# A shear modulus to order: picking from crystals that contain gallium

Which of 13 crystals that contain gallium has a shear modulus of 37 GPa, within 3 GPa? To find out, the shear modulus is calculated with PET-OMat-S in UPET, one candidate at a time. From earlier calculations, the formation energy of each candidate is already known:

```
candidate      structure  formation energy (eV/atom)
Ga2In4As5N            C2                      −0.148
GaBAsP              Pmm2                      −0.077
ScGaInN3            P3m1                      −0.535
Al2GaBN4           I-42m                      −1.023
GaCuHg2Te4           I-4                      −0.221
AlGaInP3            Pmm2                      −0.409
Al5GaSb2As3P          Pm                      −0.339
AlGaInAs3           Imm2                      −0.333
Al3Ga3As2N4         Pmm2                      −0.515
AlGa3Sb2P2          Fmm2                      −0.238
Al3GaIn2SbAs5         Cm                      −0.305
Ga12Mo              Im-3                      −0.025
GaIn7Sb7As            Cm                      −0.122
```

Earlier results for crystals that contain gallium show that those with a higher formation energy mostly have a lower shear modulus. This guides the choice of the next candidate.

The search starts with Ga2In4As5N, whose shear modulus turns out to be 29 GPa. The result lies below the target. We move to a crystal with a lower formation energy, GaCuHg2Te4 (−0.221 eV/atom), and get 18 GPa. The value for GaCuHg2Te4 moves the wrong way, showing that more than formation energy matters. The search carries on. Since the result is too low, the search turns to Al5GaSb2As3P, whose formation energy is lower at −0.339 eV/atom. Its result is 35 GPa. This is the crystal the search was looking for, found after three runs.